Search over 13 crystals of space group R3m that contain sulfur for a band gap of 1.27 eV within 0.04 eV. Method: GLLB-SC in GPAW, one candidate per run. The crystal structures were relaxed beforehand with PBE+D3(BJ).

The table gives the known mean atomic mass for every candidate.

| candidate | mean atomic mass (u) |
|---|---|
| Sb2TeSeS | 96 |
| W4SeS7 | 87 |
| Bi2Te2S | 141 |
| HfSeS | 97 |
| BiSbS3 | 85 |
| Bi2Sb2Te3S3 | 114 |
| WSeS | 98 |
| MoS2 | 53 |
| YInSe2S | 79 |
| Bi2TeSeS | 131 |
| SbAsTe2S | 97 |
| InS | 73 |
| In2SeS | 85 |

In earlier results for crystals of space group R3m that contain sulfur, mean atomic masses and band gaps mostly move in opposite directions, a higher mean atomic mass going with a smaller band gap. This guides the choice. The first run, for YInSe2S, gives 2.35 eV. Above the target, so a higher mean atomic mass is needed: Bi2TeSeS, at 131 u, gives 0.49 eV. The last two results, joined by a straight line, point to a mean atomic mass near 109 u. Bi2Sb2Te3S3, at 114 u, comes nearest and gives 0.90 eV. By a straight line through the last two results, the target lies at a mean atomic mass of about 99 u, so WSeS (98 u) is next: 1.28 eV. This matches 1.27 eV within the tolerance, so this crystal is the one looked for.